Among 14 crystals that contain phosphorus, we seek one with a minimum direct gap of 1.951 eV, allowing a deviation of 0.080 eV. Each candidate is calculated separately with rSCAN, using VASP 6.6.1. The crystal structures used here had already been relaxed with PBE before these calculations were run. The table below gives the mean atomic mass of each candidate, which was already known before the search began.

\begin{tabular}{lr}
\hline
candidate & mean atomic mass (u) \\
\hline
Al6Sb3AsP2 (Cm) & 55.34 \\
Al3InP4 (P3m1) & 39.96 \\
B2PN (R3m) & 16.65 \\
AlGa2P2N (Cm) & 40.40 \\
Ga2AsP (R3m) & 61.34 \\
Ag3PO4 (P-43n) & 52.32 \\
AlGa4As4P (Cm) & 63.65 \\
Al3PN2 (Cmc2\_1) & 23.32 \\
In2AsP (R3m) & 83.88 \\
Al3Ga2As2P3 (Imm2) & 46.32 \\
Na5SrCaP3 (I-4m2) & 33.56 \\
GaIn2P3 (C222\_1) & 65.38 \\
Al2In2SbAs2P (Pmm2) & 73.27 \\
Al5As3P2 (R3m) & 42.16 \\
\hline
\end{tabular}

The choice of candidates followed a trend seen in earlier results for crystals that contain phosphorus, where a higher mean atomic mass mostly comes with a smaller minimum direct gap.

The search begins with Al5As3P2, and the calculation gives 2.524 eV. The result is too high. A crystal with a higher mean atomic mass is chosen next, namely Al6Sb3AsP2, with 55.34 u, and the calculation gives 0.740 eV. From a straight line through the previous two points, the target should correspond to a mean atomic mass of about 46.39 u. The candidate nearest to this is Al3Ga2As2P3, with 46.32 u, which gives 1.932 eV. With this the search ended, since this crystal meets the target of 1.951 eV, after three runs in total.